**AlH3 (Fd-3m): adjusting the share of Al replaced by Ga to set the formation energy**

The question is at which share of Al replaced by Ga the formation energy of AlH3 (Fd-3m) reaches 0.1063 eV/atom, within 0.0100 eV/atom. I answered it with PBEsol calculations in VASP. Only 0, 25, 50, 75 and 100 % are available as settings for the runs.

Starting at 25 %, the result is 0.0417 eV/atom.

The result lies below the target, so a second point is needed to find the direction. At 50 % the value is 0.1012 eV/atom.

The value is acceptably close to 0.1063 eV/atom, so no further runs are needed.